Biaxial strain in the (100) plane as a means of setting the maximum zone-centre phonon frequency without LO shift of SiGeO4 (P-42_1m)

The question addressed here is what biaxial strain in the (100) plane gives SiGeO4 (P-42_1m) a maximum zone-centre phonon frequency without LO shift of 865 cm⁻¹, allowing a deviation of 2 cm⁻¹. It is answered by calculations with PBEsol in VASP. Calculations are available only at -1.6, -0.8, 0, +0.8 and +1.6 %.

The first run, at −1.6 %, gives 887 cm⁻¹. The value from the first run, taken at an end of the range, was too high. Since the search cannot go further in that direction, it proceeds to −0.8 %, where the value is 881 cm⁻¹.

From a linear estimate based on the last two runs, about +1.33 % is expected to give the target. The calculation is therefore run at +1.6 % and returns 854 cm⁻¹. Fitting a straight line to the two most recent points suggests about +0.62 %. The closest setting that can be used is +0.8 %, where the result is 864 cm⁻¹. As this lies within the tolerance around the target value, 865 cm⁻¹, the search stops here after four runs.